## A screen of crystals of space group R3 that contain palladium for a chosen density of states near the Fermi level

Here the aim was a density of states near the Fermi level of 1.422 states/eV per atom, within 0.030 states/eV per atom, among 12 crystals of space group R3 that contain palladium. Each candidate was calculated in turn at the PBEsol level in VASP 6.6.1. For each candidate, the table below lists the volume per atom from earlier calculations.

| candidate | volume per atom (Å³) |
|---|---|
| Fe3PdPt3 | 13.7 |
| Pd3RuSi3Ge | 13.8 |
| Fe3Co3Pd | 11.5 |
| NiPd3Si4 | 13.3 |
| Co3PdSi4 | 11.4 |
| Co3Ni3Pd | 11.0 |
| Co3PdSi3Ge | 11.7 |
| Pd3PtSi4 | 14.2 |
| Mn3Co3Pd | 10.8 |
| Al3Pd3PtGe | 14.5 |
| Pd4Si3Ge | 14.4 |
| Co3PdPt3 | 13.2 |

For crystals of space group R3 that contain palladium, earlier results indicate that the density of states near the Fermi level is mostly lower where the volume per atom is larger. This served as a guide in the search.

With Co3PdSi3Ge as the first candidate, the density of states near the Fermi level is 0.436 states/eV per atom. Next, Mn3Co3Pd was chosen for its smaller volume per atom of 10.8 Å³, since the previous value was too low. It yields 1.431 states/eV per atom. The search among crystals stopped here, with the sought crystal identified after two runs.